Calculations with LDA, run in the unnamed code, were used to find the uniaxial strain along z that brings the pressure of MgO (rock salt) to −3.47 GPa, allowing a deviation of 0.10 GPa. For this question the available runs cover -3, -2.5, -2, -1.5, -1, -0.5, +0.5, +1, +1.5, +2 and +2.5 % only.

A first calculation at −2.5 % returns 4.84 GPa.

Given that stretching a crystal lowers the pressure in it, a result that is too high calls for a move toward −1.5 %. The run there gives 2.77 GPa.

A linear estimate from the last two results puts the target near +1.51 %, so the next run is at +1.5 %, the closest setting available, and gives −2.42 GPa.

A straight line through the last two runs reaches the target at about +2.11 %. The nearest available setting is +2 %, which gives −3.16 GPa.

The direction is right but the distance too short. At +2.5 %, further along, the value comes out at −3.85 GPa.

This search does not end in a match. The results for the neighbouring settings +2 % and +2.5 % lie on either side of the target of −3.47 GPa, each outside the tolerance. The nearer is +2 % at −3.16 GPa. By linear interpolation, the target corresponds to about +2.22 %.